The target was a formation energy of -0.09 eV/atom, within 0.02 eV/atom, among 13 crystals of space group Pmma that contain iridium. Calculations used PBE in VASP, one candidate at a time. Earlier calculations had already given the volume per atom for every candidate. These values are shown in the table.

<table>
<tr><th>candidate</th><th>volume per atom (Å³)</th></tr>
<tr><td>HfIrSi2</td><td>16.0</td></tr>
<tr><td>V3Fe2Ir</td><td>12.5</td></tr>
<tr><td>TaMn2Co2Ir</td><td>13.2</td></tr>
<tr><td>IrMo</td><td>15.0</td></tr>
<tr><td>Ti2NbNiIr2</td><td>14.9</td></tr>
<tr><td>PdIr3SiGe</td><td>14.6</td></tr>
<tr><td>Fe5Ir7B3</td><td>12.3</td></tr>
<tr><td>MnZn5Ir6C3</td><td>12.6</td></tr>
<tr><td>Ni2Rh5Ir5B3</td><td>12.3</td></tr>
<tr><td>Nb3Ni2Ir</td><td>15.1</td></tr>
<tr><td>IrW</td><td>15.2</td></tr>
<tr><td>V3Pd2Ir</td><td>14.1</td></tr>
<tr><td>Ta3Ni2Ir</td><td>15.0</td></tr>
</table>

Among crystals of space group Pmma that contain iridium, a larger volume per atom had mostly gone with a lower formation energy in earlier results. The search used this as a guide, within crystals of space group Pmma that contain iridium only.

The first candidate was HfIrSi2, with a calculated formation energy of -0.54 eV/atom.

Too low. A smaller volume per atom was sought, and TaMn2Co2Ir, at 13.2 Å³, gave -0.08 eV/atom.

It matched -0.09 eV/atom within the tolerance, which identified it as the crystal looked for. The search took two runs.